The task is to find, among 11 films with (11-20) faces, one with an ionisation energy of 4.53 eV, to within 0.10 eV. Each candidate needs its own PBE calculation in CP2K 2026.2. You start from structures that were already relaxed with PBEsol.

For each candidate we already know the band gap from previous calculations, as the table shows.

| candidate | crystal structure | film | band gap (eV) |
|---|---|---|---|
| SnC(11-20) | wurtzite | 3.6 Å, H-capped | 3.98 |
| CaAl2Si2(11-20) | – | 8 Å, Ca at the surface | 0.46 |
| GaInO3(11-20) | R3c | 10.5 Å | 1.48 |
| Ga4InSb5(11-20) | R3m | 8.8 Å | 0.58 |
| Al2InAs3(11-20) | P3m1 | 8.2 Å | 1.15 |
| TiZnO3(11-20) | R-3 | 7.6 Å | 2.98 |
| AlBP2(11-20) | R3m | 7.0 Å | 0.82 |
| ZnGeN2(11-20) | P3m1 | 4.8 Å | 0.55 |
| Ge4SnTe4Se(11-20) | R3m | 8.4 Å | 0.63 |
| ScInPN(11-20) | R3m | 3.8 Å | 1.92 |
| VGaC2(11-20) | P6_3mc | 8.2 Å | 0.54 |

Earlier results for films with (11-20) faces show that a larger band gap mostly goes with a higher ionisation energy. We use this to choose the next candidate.

The first candidate is GaInO3(11-20), and its ionisation energy comes out as 7.11 eV. The value is too high. Next is CaAl2Si2(11-20), whose band gap of 0.46 eV is smaller, and the result is 4.08 eV. A straight line through the two latest results reaches the target at a band gap of about 0.61 eV. The best match left is Ge4SnTe4Se(11-20) (0.63 eV), and it yields 4.61 eV. The value is close enough to 4.53 eV, so this crystal is the answer.